**MgO (rock salt): minimum direct gap against pressure**

Which pressure brings the minimum direct gap of MgO (rock salt) to 7.364 eV, within 0.030 eV? G0W0@PBE calculations in VASP 6.6.1 give the answer. Structures come from an earlier relaxation with PBEsol. Runs are possible only at 0, 3, 6 and 9 GPa.

At 0 GPa, the first run gives 7.156 eV. The opening run took the outermost setting and fell short of the target. This leaves a single direction open. Moving to 3 GPa gives 7.384 eV.

That is close enough to the target of 7.364 eV, and the search stops after two runs. An interpolation between runs gives about 2.74 GPa for exactly 7.364 eV.